Which biaxial strain in the (0001) plane gives the wanted density for Li2NbBiO6 (R-3)

Question: at which biaxial strain in the (0001) plane does the density of Li2NbBiO6 (R-3) come to 5.69 g/cm³, within 0.01 g/cm³? I answer it with SevenNet-0 calculations in SevenNet. The available settings are 0, +0.75, +1.5 and +2.25 %, and nothing in between.

I start at 0 %. It gives 5.82 g/cm³.

So far the result is too high. I know that stretching a crystal usually lowers its density. That points to +1.5 %, and there I got 5.71 g/cm³.

Still short of the target. I move further, to +2.25 %: 5.66 g/cm³.

Neither +1.5 % nor +2.25 % is within the tolerance, although the target falls between their results. Closest: +1.5 %, giving 5.71 g/cm³. Linear interpolation puts 5.69 g/cm³ at about +1.80 %.

For reference, I list the runs above in chronological order.

```json
[
  {"strain (%)": 0, "density (g/cm³)": 5.82},
  {"strain (%)": 1.5, "density (g/cm³)": 5.71},
  {"strain (%)": 2.25, "density (g/cm³)": 5.66}
]
```